**Matching a wanted electron affinity within sheets that contain tin**

I wanted to find, among 11 sheets that contain tin, one with an electron affinity of 5.0 eV give or take 0.1 eV. Each candidate was calculated in turn with HSE06 in VASP 6.6.1. The structures were relaxed beforehand with PBE+D3(BJ), not with the method used for these values.

For each candidate, the band gap is known from earlier calculations and is shown below.

```
candidate          form  band gap (eV)
PtSnS4     single layer           2.15
Hf2TiSnS8      2 layers           1.21
HfSnSe2S2      2 layers           0.18
ZrSnS4         3 layers           0.96
SnS2       single layer           2.41
Zr2PtSnS8      2 layers           1.90
HfSnS4         2 layers           1.08
ZrSn3Se8   single layer           0.88
Sn2SeS3        4 layers           1.50
Sn2Se3S        2 layers           1.35
SnSe2          5 layers           1.13
```

Among sheets that contain tin, a larger band gap has mostly gone with a smaller electron affinity in earlier results. I relied on that when picking candidates.

1. For Hf2TiSnS8, my first candidate, the electron affinity is 5.7 eV.
2. Since the value is too high, the next choice is Zr2PtSnS8, whose band gap is larger at 1.90 eV. The result is 5.1 eV.

This is the one, and the search ends here.